Task: set the pressure so that the volume per atom of PbTiO3 (cubic perovskite) is 11.991 Å³, within 0.050 Å³. Method: PBE. Program: VASP 6.6.1. The choice of setting is limited to 0, 4, 8, 12 and 16 GPa.

Start at 0 GPa. The run gives 12.502 Å³. The value so far is too high. Since pressure lowers the volume per atom, the next setting is 8 GPa. It gives 11.985 Å³.

This is close enough. The search stops. An interpolation between runs gives about 7.91 GPa for exactly 11.991 Å³.